### Selection of a crystal by band gap from crystals that contain silicon

To find which of 10 crystals that contain silicon reaches a band gap of 4.806 eV to within 0.200 eV, candidates were calculated in turn using WC as implemented in PySCF. The atomic positions and cell shapes had been optimized beforehand with PBEsol.

The candidates are listed below together with their known mean atomic masses.

```
candidate  structure  mean atomic mass (u)
Ru3Si          Fm-3m                 82.82
Si2GeC            Pm                 35.20
Si2GeO6           C2                 24.98
Si2GeO6         C222                 24.98
Pt3SiGe         Cmcm                137.19
Si4GeSn         Imm2                 50.61
NiSi       CsCl type                 43.39
SiGeO4        C222_1                 27.45
SiO2          P6_222                 20.03
SnSiO4         F-43m                 35.13
```

Among crystals that contain silicon, a higher mean atomic mass has in earlier results mostly gone with a smaller band gap, which served as a guide in choosing the next candidate.

A calculation for Ru3Si, the first candidate, yields 0.000 eV. This is too low, so a crystal with a lower mean atomic mass is taken next: SiO2, with a mean atomic mass of 20.03 u. It gives 6.217 eV. A straight line through the last two results puts the target at a mean atomic mass of about 34.28 u. Of the remaining candidates, SnSiO4 comes closest with 35.13 u, and it gives 2.918 eV. A linear estimate from the two latest results places the target near a mean atomic mass of 26.49 u. The nearest remaining crystal is SiGeO4 (27.45 u), which yields 4.199 eV. Too low a value calls for a lower mean atomic mass, so Si2GeO6 (C2), with 24.98 u, follows and gives 4.682 eV. This crystal is therefore the one that was sought, and the search ended there.